### Target density of states near the Fermi level within a set of films that contain tantalum

Which of 10 films that contain tantalum has a density of states near the Fermi level of 0.234 states/eV per atom, within 0.030 states/eV per atom? To answer this, candidates are calculated one after another using PBEsol in VASP 6.6.1.

The mean nearest-neighbour distance of each candidate is known from earlier calculations and is listed below.

```
candidate            crystal structure                    film  mean nearest-neighbour distance (Å)
Zr2TaC3(001)                    I4/mmm                  20.6 Å                                2.227
Ta2Si(101)                      I4/mcm                   9.7 Å                                2.566
TaNi3(001)                        Pmmn                   9.0 Å                                2.465
TaReTe2S2(110)                    Imm2                  15.3 Å                                2.479
HfTa2N3(10-10)                       –  8 Å, Hf at the surface                                2.158
Ta3Ga2(100)                     P4/mbm                  10.2 Å                                2.584
Ta2CN(11-20)                      P3m1                   6.5 Å                                1.996
Ta2NbN3(10-10)                   P-62m                   4.5 Å                                2.003
TaSiC2(11-20)                     P3m1                   8.0 Å                                1.907
Sc3Ta3Zn2AlGa3(110)                  –  7 Å, Zn at the surface                                2.714
```

Previous results show a tendency, within films that contain tantalum, for a larger mean nearest-neighbour distance to go with a higher density of states near the Fermi level. This informs the order in which candidates are examined. First to be calculated is Ta2NbN3(10-10), with a density of states near the Fermi level of 0.970 states/eV per atom. Since the result is above the target, TaSiC2(11-20) is chosen next for its smaller mean nearest-neighbour distance of 1.907 Å. Its result is 0.250 states/eV per atom. The result is within tolerance of the target, which identifies this as the crystal sought.